We calculate the volume per atom of K2GeF6 (P-3m1) with r2SCAN in VASP 6.6.1 at several values of the strain along [0001] under uniaxial stress, and stop when it reaches 13.918 Å³ within 0.008 Å³. At present the workflow accepts just the settings -1, -0.5, 0, +0.5 and +1 %.

Our first run uses 0 % and returns 13.935 Å³. The last run leaves the value too high. It is known that stretching a crystal usually gives it more volume. Accordingly, the next run takes -0.5 %, giving 13.896 Å³. No setting meets the tolerance. The neighbouring settings -0.5 % and 0 % bracket 13.918 Å³, and 0 % comes closest with 13.935 Å³. Interpolating linearly between them puts the target at about -0.22 %.